This search concerns ZrAl3 (I4/mmm): which biaxial strain in the (001) plane brings its density to 4.08 g/cm³, within 0.01 g/cm³? Each run is a calculation with r2SCAN in the unnamed plane-wave code. Runs may be made at -2, -1, 0, +1 and +2 %. No other settings are possible.

A first run is made at 0 %. It gives 4.15 g/cm³. The value obtained is too high. Physically, stretching a crystal usually lowers its density. The search accordingly proceeds to +2 %, with a result of 4.02 g/cm³. From a straight line through the last two points, about +1.1 % is expected to meet the target. The nearest setting is +1 %, and it gives 4.08 g/cm³. The target is 4.08 g/cm³, and this result falls within the tolerance. The search ends after three runs.